The biaxial strain in the (001) plane required for the minimum direct gap of SrTa2Bi2O9 (I4/mmm) to reach 2.99 eV, within a tolerance of 0.01 eV, is located by a series of SCAN runs in VASP. Prior to these calculations, all structures were relaxed with r2SCAN. Only the settings -3, -2, -1 and 0 % were accessible to the calculations.

A value of 2.90 eV results from the initial calculation at -2 %.

As this value lies below the target and the direction of change is not yet known, a second run is performed at -3 %, giving 2.75 eV.

A straight line through the last two runs reaches the target at about -1.4 %. The nearest available setting, -1 %, gives 2.99 eV.

The result falls within the tolerance, and the search was terminated at this point.